**The strain along [1-100] under uniaxial stress at which NiPtTe2 (P-3m1) reaches a target uniaxial stress**

Which strain along [1-100] under uniaxial stress gives NiPtTe2 (P-3m1) a uniaxial stress of -0.5 GPa, within 0.1 GPa? We address this with PET-OMat-S calculations in UPET. Calculations are available only at -1.5, -0.75, +0.75 and +1.5 %.

We begin with -1.5 %, which gives -1.1 GPa. The result to date is too low. The next step follows from the fact that more stretching needs more tensile stress. Setting +0.75 % gives 0.6 GPa.

Fitting a straight line to the last two points gives roughly -0.71 %. The nearest setting we can use is -0.75 %. It returns -0.5 GPa. The target, -0.5 GPa, is thus met within the tolerance. In total the search took three runs.